Calculations with SIESTA 5.4.2 at the LDA level are employed to determine the pressure at which the band gap of WSeS (R3m) equals 0.68 eV within 0.01 eV. Only the settings 0, 1, 2 and 3 GPa are accessible to the calculations, which restricts the comparison to these points.

The opening run is made at 3 GPa and returns 0.56 eV. A value that is too low at the very end of the range leaves only the settings on one side to be tried, and the search accordingly moved to 2 GPa, where the result was 0.60 eV. Drawing a straight line through the last two points suggests roughly 0.0 GPa, so the run is made at the nearest setting, 0 GPa, which yields 0.70 eV. The values at 0 GPa and 2 GPa fall on either side of the target, which leads to a calculation at 1 GPa between them, with the result 0.65 eV. No available setting satisfies the target of 0.68 eV. The results for the adjacent settings 0 GPa and 1 GPa lie on either side of it without coming within the tolerance, and the nearer of them, 0 GPa, gives 0.70 eV. Interpolating linearly between the two suggests that the target would be reached at about 0.4 GPa.